The question is which of these 12 crystals that contain phosphorus has a maximum zone-centre phonon frequency without LO shift of 266.72 cm⁻¹, within 30.00 cm⁻¹. The maximum zone-centre phonon frequency without LO shift is calculated with PET-OMat-S in UPET 0.3.1, one candidate at a time. The following list gives the mean atomic mass of each candidate, known in advance.

```
candidate	mean atomic mass (u)
Mn2P (I4/mcm)	46.9
In3Bi2P (P3m1)	132.2
Al2GaP3 (Imm2)	36.1
Cr3PO7 (R3m)	27.2
Al2InAsP2 (Imm2)	50.9
TaW2MoP4 (Amm2)	96.1
CaP2C (R-3m)	28.5
CaZnNiP2 (I-4m2)	45.2
AlBSbP (Pmm2)	47.6
Ga5As4P (R3m)	67.9
In5As2P3 (I-4m2)	81.7
In3SbP2 (P3m1)	88.0
```

Among crystals that contain phosphorus, a higher mean atomic mass has mostly gone with a lower maximum zone-centre phonon frequency without LO shift in earlier results, so the next candidate is chosen accordingly.

1. Starting with Al2InAsP2, the calculated maximum zone-centre phonon frequency without LO shift is 419.21 cm⁻¹.
2. Too high. The next candidate is Ga5As4P, whose mean atomic mass is higher at 67.9 u, and it gives 342.94 cm⁻¹.
3. Drawing a straight line through the last two results gives a mean atomic mass of roughly 84.9 u. The closest remaining match is In3SbP2 at 88.0 u, with a result of 299.25 cm⁻¹.
4. The straight line through the two most recent results crosses the target at a mean atomic mass of about 103.0 u. TaW2MoP4, at 96.1 u, is the closest candidate left and gives 429.65 cm⁻¹.
5. This run on TaW2MoP4 did not follow the expected trend, so the mean atomic mass is not the only thing that counts. The search continues. To bring the value down, the next candidate has a higher mean atomic mass: In3Bi2P (132.2 u). The result is 267.07 cm⁻¹.

With this result inside the tolerance, the search is complete after five runs.